# Selection from crystals that contain vanadium by maximum zone-centre phonon frequency without LO shift

We search 10 crystals that contain vanadium for one with a maximum zone-centre phonon frequency without LO shift of 419 cm⁻¹ to within 20 cm⁻¹, computing each candidate in turn with PET-OMat-S in UPET. Below, each candidate is given with its volume per atom from prior calculations.

```
candidate,volume per atom (Å³)
VCrAs2 (P-3m1),15.832
VPtSiGe (Pm),15.332
VCo2 (Immm),11.354
VW3Si8 (C2/m),13.498
ScVW (Imma),17.749
Mg2VMnO6 (P4/mmm),10.806
NaVP2S7 (C2),26.430
Li2VCo3O8 (R3m),9.479
VW2CN2 (Amm2),9.931
Zr2TaVSi4 (Pmm2),16.696
```

For crystals that contain vanadium, a lower maximum zone-centre phonon frequency without LO shift has mostly been found together with a larger volume per atom, and the selection relies on this.

1. For Li2VCo3O8, the first candidate, the maximum zone-centre phonon frequency without LO shift comes out as 753 cm⁻¹.
2. Too high: the next candidate needs a larger volume per atom. ScVW, at 17.749 Å³, yields 256 cm⁻¹.
3. From a straight line through the latest two points, the target corresponds to a volume per atom of about 15.037 Å³. We calculate VPtSiGe (15.332 Å³), the closest match, and obtain 403 cm⁻¹.

This crystal meets the target of 419 cm⁻¹ within the tolerance, so the search stops here.